PBE+D3(BJ) calculations in the unnamed code locate the number of layers that gives WMoSe2S2 (Cm) an ionisation energy of 5.133 eV, within 0.020 eV. The setup permits calculations at 1, 2, 3 and 5 layers and at no other settings.

A first calculation at 5 layers returns 4.982 eV. The search opens at the extreme end of the range, and the result there is too low. That leaves settings on one side only. We run 2 layers next and obtain 5.125 eV. The result lies within the tolerance, which ends the search after two runs.